To pin down the pressure at which TiTaNb2N4 (P4/mmm) had a lattice parameter a of 3.089 Å, within 0.001 Å, a series of optB86b-vdW runs was made in VASP 6.6.1. Only a fixed set of settings was available for the simulations: 0, 1.5, 3, 4.5 and 6 GPa.

The first run, at 0 GPa, gave 3.106 Å. With the current value too high, the search drew on a basic fact: pressure usually shortens the lattice parameters. Following it, the next run was made at 3 GPa and gave 3.097 Å. A linear estimate from the last two runs put the target near 5.7 GPa, so the run was made at 6 GPa, the closest setting available. It gave 3.087 Å. With the target somewhere between 3 GPa and 6 GPa, a run at 4.5 GPa followed. The result was 3.092 Å. The search ended without a match. Between 4.5 GPa and 6 GPa, adjacent in the list of settings, the result passed through 3.089 Å, but neither run was close enough. The nearer result belonged to 6 GPa, at 3.087 Å. Drawing a straight line between the two suggested the target would be reached at roughly 5.4 GPa.